The target is a band gap of 3.66 eV ± 0.02 eV for ZrO2 (P2_1/c). The required biaxial strain in the (001) plane is found from PBEsol runs in Quantum ESPRESSO. The accessible settings are restricted to -3, -1.5, 0, +1.5 and +3 %.

A first calculation at +3 % yields 3.50 eV. The opening run at an extreme setting came out too low, which leaves settings on one side only. At 0 %, the value is 3.59 eV. The last two results, joined by a straight line, meet the target near -2.3 %. At -3 %, the closest available setting, the value is 3.90 eV. Bracketed by -3 % and 0 %, the target calls for a run at -1.5 %, which yields 3.66 eV. With this result within tolerance, the search for 3.66 eV ends.